**Finding the strain along [0001] under uniaxial stress at which ScAlO3 (R32) reaches a target minimum direct gap**

This search varies the strain along [0001] under uniaxial stress for ScAlO3 (R32) until its minimum direct gap comes within 0.010 eV of 4.480 eV. Each run uses vdW-DF in SIESTA 5.4.2. The crystal structures come from an earlier relaxation with PBEsol. Runs are possible only at -2, -1, 0, +1 and +2 %.

The first try uses −2 % and yields 4.371 eV.
The first run uses the setting at one end of the range and gives a value that is too low. Only settings on one side remain, so −1 % comes next. It gives 4.478 eV.
That is within the tolerance. The search ends after two runs.